Calculations with PET-OMat-S in UPET are used to find the pressure at which the volume per atom of La2AlFeO6 (P4/mmm) comes to 10.34 Å³, within 0.05 Å³. The available runs cover 0, 5, 10 and 20 GPa and nothing in between.

The first run, at 0 GPa, gives 11.32 Å³. The value so far is too high. Since pressure lowers the volume per atom, the next setting to try is 10 GPa, which gives 10.73 Å³. Treating the change between the last two runs as linear, we expect the target near 16.6 GPa. The run at 20 GPa, the nearest available, gives 10.31 Å³. With the target reached within the tolerance, no further runs are needed. In total the search took three runs.